## Computational screening of films with (111) faces by ionisation energy

One at a time, 12 films with (111) faces are calculated with r2SCAN in GPAW 26.7.0 until one gives an ionisation energy of 4.3 eV within 0.2 eV.

Previously calculated values of the band gap for all candidates are collected in the table that follows.

```
candidate      crystal structure    film  band gap (eV)
Na2PtH6(111)               Fm-3m  12.5 Å           4.19
SrF2(111)               fluorite  13.2 Å           7.22
CdF2(111)               fluorite   9.3 Å           3.93
Ca2Si(111)          antifluorite   8.3 Å           1.06
Cu2O(111)                  Pn-3m   9.8 Å           0.70
Rb2PdCl6(111)              Fm-3m  11.4 Å           1.63
BaCl2(111)              fluorite  16.7 Å           6.05
Ag2O(111)                  Pn-3m  10.9 Å           0.57
Rb2SnBr6(111)              Fm-3m   6.1 Å           2.19
Rb2SnCl6(111)              Fm-3m  11.7 Å           3.26
Ba2Si(111)          antifluorite   9.3 Å           0.40
Rb2PtI6(111)               Fm-3m  12.9 Å           0.86
```

For films with (111) faces, earlier results show that a larger band gap mostly goes with a higher ionisation energy. This trend guides the choice of the next candidate.

First in line is SrF2(111), with an ionisation energy of 8.1 eV.

Since the value is too high, Rb2SnCl6(111) is tried next, having a smaller band gap of 3.26 eV. It yields 7.2 eV.

A smaller band gap is needed, and Ba2Si(111) (0.40 eV) is calculated next, returning 2.0 eV.

The linear estimate for band gap is about 1.67 eV. Of the remaining candidates, Rb2PdCl6(111) (1.63 eV) is nearest and returns 7.0 eV.

Following a straight line through the last two results points to a band gap of roughly 0.97 eV. The nearest candidate, Ca2Si(111) with 1.06 eV, gives 2.9 eV.

The search concluded without a match. Based on the results obtained and the rule guiding the selection, the desired crystal should have a band gap between 1.06 eV and 1.63 eV, yet none of the remaining untried candidates falls within this range. The closest computed value, 2.9 eV, was found for Ca2Si(111).